# Tuning the Fermi velocity of TiAl (P4/mmm) through the pressure

To find the pressure at which TiAl (P4/mmm) attains a Fermi velocity of 3.769 ×10⁵ m/s, within 0.005 ×10⁵ m/s, we performed a series of PBEsol calculations with Quantum ESPRESSO. Since runs are possible only at 0, 2, 4, 6 and 8 GPa, the answer is restricted to these values.

The search started from 0 GPa, which gives a value of 3.680 ×10⁵ m/s. With the first run at the edge of the range giving too low a value, the search could continue in one direction only, and the run at 2 GPa then gave 3.708 ×10⁵ m/s. The straight line defined by the last two results crosses the target at approximately 6.4 GPa, so the next run was made at 6 GPa, the nearest available setting. It yields 3.759 ×10⁵ m/s. Because the value moved towards the target but fell short, we went on to 8 GPa, where the calculation yields 3.782 ×10⁵ m/s. No available setting reached the target of 3.769 ×10⁵ m/s within the tolerance. Although it lies between the results for the adjacent settings 6 GPa and 8 GPa, both miss it, with 6 GPa coming closest at 3.759 ×10⁵ m/s. A straight line between the two results would reach the target at about 6.9 GPa.